Choice of pressure for a target density of Al3CoNiCu (Cmcm)

Runs with PBEsol in the unnamed plane-wave code determine at which pressure the density of Al3CoNiCu (Cmcm) comes to 6.18 g/cm³, within 0.02 g/cm³. Calculations are available only at 0, 3, 6 and 9 GPa.

Starting at 0 GPa, the result is 5.97 g/cm³. Because pressure raises the density, a value that is too low points to the next setting, 6 GPa. It gives 6.18 g/cm³. The result is within tolerance, which ends the search after two runs.